Selecting from crystals of three elements by effective hole mass

The workflow calculates the effective hole mass of 9 crystals of three elements, one at a time. It stops when a result lies within 0.01 mₑ of 0.54 mₑ. The calculations use PBEsol+D3(BJ) in GPAW. Structure relaxation was done in a separate step with PBEsol.

Earlier calculations give the band gap for every candidate. They are listed below.

| candidate | band gap (eV) |
|---|---|
| GeSn3Se8 (C2) | 1.1 |
| ZnBeS2 (P3m1) | 3.1 |
| Al2InAs3 (P3m1) | 0.8 |
| KInSe2 (R-3m) | 1.1 |
| MgCd2Te3 (Imm2) | 1.2 |
| B4Sb3P (P-43m) | 0.8 |
| MgZn2S3 (P3m1) | 2.2 |
| B4SbP3 (P-43m) | 0.8 |
| CdSiAs2 (I-42d) | 0.6 |

Earlier results cover crystals of three elements. They show that a larger band gap mostly comes with a larger effective hole mass. The workflow uses this to pick candidates.

1. The first calculation is for MgZn2S3. The effective hole mass is 0.42 mₑ.
2. The result lies below the target. The search moves to a larger band gap. The next candidate is ZnBeS2, with 3.1 eV. It yields 0.54 mₑ.

The target of 0.54 mₑ is met by this crystal. The search stops after two runs.